### Which biaxial strain in the (100) plane gives Co2CuGe2 (Pmma) the wanted density

I want the biaxial strain in the (100) plane at which Co2CuGe2 (Pmma) has a density of 8.418 g/cm³, to within 0.020 g/cm³. To find it, I run MACE-MPA-0 calculations in MACE. For the calculations, I am limited to -1.6, -0.8, 0, +0.8 and +1.6 %.

At +0.8 % I obtain 8.346 g/cm³. So far the value is too low. From physics, stretching a crystal usually lowers its density. I therefore continue with -0.8 %, and the result is 8.513 g/cm³. A linear estimate from the last two runs puts the target at about +0.11 %. I use the nearest setting, 0 %, and obtain 8.431 g/cm³. This satisfies the tolerance, so no further run is needed.